Our task is to find, among 16 crystals of two elements, a crystal whose density is 4.058 g/cm³, within 0.200 g/cm³. Each candidate is calculated in turn with LDA, using CP2K.

The table below lists the mean atomic mass of each candidate, which is already known.

| candidate | mean atomic mass (u) |
|---|---|
| HgSe (wurtzite) | 140 |
| NiTe2 (CdI2 type) | 105 |
| MnTe (Cmcm) | 91 |
| ZrZn2 (cubic Laves) | 74 |
| NiCu (R-3m) | 61 |
| SnS (zinc blende) | 75 |
| MgAl (R-3m) | 26 |
| Si4Ge (C2/m) | 37 |
| TiS2 (P6_3/mmc) | 37 |
| InTe (P6_3/mmc) | 121 |
| TiSe (NiAs type) | 63 |
| SiGe (Ama2) | 50 |
| InTe (Pnnm) | 121 |
| FeS (P4/nmm) | 44 |
| FeTe2 (P-3m1) | 104 |
| Sn2C (antifluorite) | 83 |

For crystals of two elements, earlier results suggest that mean atomic mass and density mostly rise together. A candidate with a higher mean atomic mass is therefore likely to have a higher density, and we choose accordingly.

First we calculate MgAl and find 2.259 g/cm³. Too low, then, and so the next candidate should have a higher mean atomic mass. We take SiGe (50 u) and find 4.057 g/cm³. That is close enough to the target of 4.058 g/cm³, so this crystal is our answer.